Locating a crystal with a chosen minimum direct gap among sheets that contain zirconium

Among 13 sheets that contain zirconium, we look for one with a minimum direct gap of 0.99 eV, within 0.07 eV, calculating the minimum direct gap with r2SCAN+D3(BJ) in VASP for one candidate at a time.

The following table collects the mean nearest-neighbour distance for each candidate, as obtained in earlier calculations.

```
candidate            form  mean nearest-neighbour distance (Å)
ZrMo2O8      single layer                               1.7824
Zr2HfTiSe8   single layer                               2.6280
ZrHf2Se5S        2 layers                               2.6208
ZrPt2Te3Se3  single layer                               2.5916
Zr2TiSe6         2 layers                               2.6169
ZrSn3S8      single layer                               2.5634
ZrBrN        single layer                               2.3477
ZrHf2Se2S4       2 layers                               2.5647
ZrHfS4       single layer                               2.5447
Zr2Se3S          2 layers                               2.6249
ZrSe3            2 layers                               2.5391
ZrSn3Se8         2 layers                               2.6981
ZrHfTiS6         2 layers                               2.4657
```

In earlier results for sheets that contain zirconium, candidates with a larger mean nearest-neighbour distance mostly had a smaller minimum direct gap, so we let the mean nearest-neighbour distance steer the search.

For ZrSn3Se8, the first candidate, we obtain 0.60 eV. Being below the target, this calls for a candidate with a smaller mean nearest-neighbour distance. ZrPt2Te3Se3, at 2.5916 Å, gives 0.65 eV. Following a straight line through the previous two results, the target lies at a mean nearest-neighbour distance of about 1.8674 Å. We therefore take ZrMo2O8, whose mean nearest-neighbour distance of 1.7824 Å is closest among the rest, and obtain 3.81 eV. A straight line through the last two results puts the target at a mean nearest-neighbour distance of about 2.5045 Å. Of the candidates left, ZrSe3 comes nearest, with 2.5391 Å, and it gives 0.97 eV. This is close enough to 0.99 eV to satisfy the tolerance, and we take this crystal as the result.